# Density of Na2CrInO4 (C2/m) as a function of biaxial strain in the (001) plane: locating a target value

Using MACE with MACE-MPA-0, a series of runs is made to locate the biaxial strain in the (001) plane at which the density of Na2CrInO4 (C2/m) matches 4.76 g/cm³ to within 0.01 g/cm³. The available runs are restricted to -1.5, -0.75, 0, +0.75 and +1.5 %.

The first run, at 0 %, gives 4.82 g/cm³. The value so far is too high. Since stretching a crystal usually lowers its density, the next setting lies on the side this indicates, and +1.5 % gives 4.71 g/cm³.

The last two points, joined by a straight line, meet the target at around +0.82 %. Taking the nearest available setting, +0.75 %, the result is 4.76 g/cm³. This is within tolerance of the target, so the search ends here.